Finding the strain along [100] under uniaxial stress that gives Rb2PtS2 (Immm) a target band gap

The goal is a band gap of 2.29 eV, within 0.01 eV, for Rb2PtS2 (Immm), and the setting we vary is the strain along [100] under uniaxial stress. All runs use HSE06@PBE in GPAW 26.7.0. The geometries were taken from an earlier relaxation with PBE. The settings open to us are -3.6, -2.4, -1.2 and 0 %, and no runs are possible in between.

The search begins at −1.2 %, where the value is 2.32 eV. Because the result is too high and the trend is not yet known, a second calculation follows at 0 %, with 2.29 eV. This lies within the tolerance of the target, so the search ends here, after two runs.